The aim was to find the share of Ge replaced by Si at which the volume per atom of ZrMnIrGe (F-43m) reached 14.420 Å³, within 0.030 Å³. Calculations with HSE06 in the unnamed plane-wave code were used. Runs were possible only at 0, 33.3, 66.7 and 100 %.

A first calculation at 33.3 % returned 14.609 Å³. Since the result was too high and the direction was not yet known, a run at 100 % was added. It returned 14.257 Å³. From a straight line through the last two points, the target lay at about 69 %. A run at the nearest available setting, 66.7 %, returned 14.431 Å³. The result fell inside the tolerance, so no further runs were made. The search took three runs.